### Target mean nearest-neighbour distance within crystals of space group P3m1

Which of 11 crystals of space group P3m1 has a mean nearest-neighbour distance of 2.6869 Å within 0.0200 Å? Mean nearest-neighbour distance is calculated one candidate at a time with r2SCAN in the unnamed plane-wave code.

Known mean atomic mass of each candidate:

| candidate | mean atomic mass (u) |
|---|---|
| AgRh | 105 |
| TaC | 96 |
| Hf2VCN2 | 75 |
| TaVGe | 102 |
| Cd8Se3S5 | 81 |
| GaAuPdSb | 124 |
| Sc4InBP6 | 41 |
| Ge11Sn | 76 |
| Si7GeC8 | 23 |
| HfSiSnC | 84 |
| TiNbB | 51 |

Among crystals of space group P3m1, those with a higher mean atomic mass have mostly had a larger mean nearest-neighbour distance in earlier results, which guides the search. Starting with Hf2VCN2: mean nearest-neighbour distance 2.1724 Å. Since the result falls short, the next pick has a higher mean atomic mass: AgRh at 105 u, yielding 2.6909 Å. This crystal is the one looked for, and the search ends here.